Effect of biaxial strain in the (001) plane on the strain normal to the plane of Ba2Mn2BiSb3 (I4mm), with a target value in view

The aim is to find the biaxial strain in the (001) plane at which Ba2Mn2BiSb3 (I4mm) has a strain normal to the plane of -1.6 %, to within 0.3 %. I use PET-OMat-S in UPET. Runs are available at -3, -1.5, +1.5 and +3 % and at no other settings.

Run one, at -3 %: 2.8 %. So far the result is too high. Because a crystal that is stretched in a plane usually gets thinner across it, the next run used +1.5 %. It gives -1.6 %. It matches the target of -1.6 % within the tolerance. Search complete.